We look for the strain along [0001] under uniaxial stress at which Si3Ge3N8 (R3) has a density of 4.801 g/cm³. A result within 0.008 g/cm³ of this counts as a match. All runs use PBEsol in VASP. To answer this, we work with a short list of settings: -3, -1.5, 0, +1.5 and +3 %. No other settings can be used for the runs.

We begin at 0 %. This first run gives 4.712 g/cm³.

Let us use what we know from physics. The current value is too low, and stretching a crystal usually lowers its density. That points us toward −1.5 %, and the calculation gives 4.754 g/cm³.

A straight line through the last two runs reaches the target at about −3.2 %. The nearest setting available is −3 %, and it gives 4.798 g/cm³.

We have reached 4.801 g/cm³ within the tolerance, and the search ends here.